For Zn2SeS (P3m1), the question is which share of Zn replaced by Li yields a lattice parameter c of 6.481 Å within 0.010 Å. Calculations with PBE, carried out in VASP, provide the answer. It should be kept in mind that the calculations were restricted to 0, 5.56, 12.5 and 25 %.

At 25 %, the initial run returns 6.730 Å. A value that is too high at the very end of the range leaves only one direction open. The search accordingly moves to 12.5 %, where the result is 6.547 Å. From a linear estimate based on the last two runs, the target should lie near 8.0 %. A run at the nearest available setting, 5.56 %, gives 6.519 Å. The value approached the target but did not reach it. Moving on to 0 %, the result is 6.487 Å. This result, 6.487 Å at 0 %, is within the tolerance, so 0 % is the answer.